## Finding the strain along [001] under uniaxial stress that gives Sr2TiSnO6 (I4/m) a target uniaxial stress

Using the chgnet package at the CHGNet 0.3.0+D3(BJ) level, we searched for the strain along [001] under uniaxial stress giving Sr2TiSnO6 (I4/m) a uniaxial stress of -3.3 GPa, within 0.3 GPa. Only -1.6, -0.8, +0.8 and +1.6 % can be used as settings for the runs.

The run at +1.6 % comes out at 3.1 GPa. So far the result is too high, and more stretching needs more tensile stress. That points to -0.8 %, which gives -1.6 GPa. A straight line through the last two runs reaches the target at about -1.67 %. The nearest available setting is -1.6 %, which gives -3.4 GPa. That meets the tolerance, and the search finishes after three runs.